Search for the pressure that gives GaN (wurtzite) a target band gap

At which pressure does GaN (wurtzite) have a band gap of 4.29 eV? A deviation of up to 0.10 eV is accepted. The search uses r2SCAN calculations run in the unnamed code. The set of accessible settings is limited to -2, -1, 0, 3, 7, 15, 30, 50, 75 and 100 GPa.

Run 1: 0 GPa. Result: 2.35 eV.

The value is too low. A single run cannot show the direction. So a second run is made at 15 GPa, giving 2.81 eV.

Drawing a straight line through the last two runs puts the target at about 63.3 GPa. The run is made at 75 GPa, as close as possible. It gives 3.94 eV.

A straight line through the last two runs reaches the target at about 93.6 GPa. The nearest available setting is 100 GPa. It gives 4.25 eV.

This value is within the tolerance around the target of 4.29 eV. The search is complete after four runs.